Determination of the biaxial strain in the (001) plane at which KHf2BiO6 (Amm2) attains a prescribed minimum direct gap

For KHf2BiO6 (Amm2), the biaxial strain in the (001) plane is sought at which the minimum direct gap amounts to 3.82 eV, with a tolerance of 0.01 eV. Calculations with MS2 in VASP 6.6.1 serve to find it. Relaxation of the crystal structures had been carried out with PBE before the present calculations were made. The settings open to calculation are restricted to 0, +0.8, +1.6 and +2.4 %.

The starting point is 0 %, for which 3.93 eV is found. A value that is too high was obtained in the first run, which used the end point of the range of settings. The remaining settings all lie on one side of it, and +1.6 % is taken next. It gives 3.82 eV. The deviation from the target of 3.82 eV is within the tolerance, so the search stops here, after two runs in all.